Using PySCF with LDA, runs for ZrHfCl8 (P2) at different values of share of Cl replaced by Br are made until the band gap comes within 0.040 eV of 3.040 eV. Before these calculations, all crystal structures had been relaxed with PBE+D3(BJ). Runs can be done at 0, 25, 50, 75 and 100 % only.

The search starts at 75 %, which gives 2.716 eV. Below target so far. To find out which way to go, the next run is at 25 % and gives 3.064 eV. This meets the tolerance. Search finished.